The aim is the pressure at which Si11Sn (Cm) has a change in volume per atom of −8.82 %, within 0.30 %. Runs with PBE in VASP are used to find it. The available settings are limited to 2, 4, 6 and 8 GPa.

The search starts at 6 GPa, which gives −7.11 %. The value is above the target. To find the direction, a second run is made at 8 GPa, giving −9.01 %. The value is close enough to the target, so no further run is needed. The search took two runs. Exactly −8.82 % would follow at about 7.80 GPa, by interpolation between the runs.